We search 14 crystals that contain zinc for one whose longitudinal speed of sound equals 6.972 km/s within 0.100 km/s. Each candidate requires a calculation with PBEsol, carried out in VASP.

For each candidate, the volume per atom has already been calculated. These values are collected in the following table.

| candidate | structure | volume per atom (Å³) |
|---|---|---|
| Mg5ZnSe6 | Cmmm | 19.9 |
| Zn2InPN4 | I-4 | 11.5 |
| MgZn5S6 | Pmm2 | 19.8 |
| ZnNi | P4/mmm | 11.5 |
| ZnBeTeSe | R3m | 22.4 |
| Zn3SiGe2N6 | C2/m | 9.2 |
| Zn3HgSe2S2 | Pmm2 | 22.2 |
| MgSc4ZnSe8 | F-43m | 23.8 |
| Mg2ZnCdSe2S2 | Cmm2 | 23.9 |
| ZnCd3O4 | Pm-3m | 12.4 |
| Na2Zn | I4/mcm | 25.8 |
| ZnGaAu | half-Heusler | 18.2 |
| Zn2TeS | R3m | 23.5 |
| ZnAlGaSe4 | I-4 | 23.6 |

The choice is guided by earlier results for crystals that contain zinc, which show that those with a larger volume per atom mostly have a lower longitudinal speed of sound.

Starting with ZnGaAu, the longitudinal speed of sound is found to be 3.335 km/s.

This is too low, so a crystal with a smaller volume per atom is chosen next: Zn2InPN4, with a volume per atom of 11.5 Å³. It gives 6.918 km/s.

This agrees with the target of 6.972 km/s within the tolerance, which identifies the crystal sought after two runs.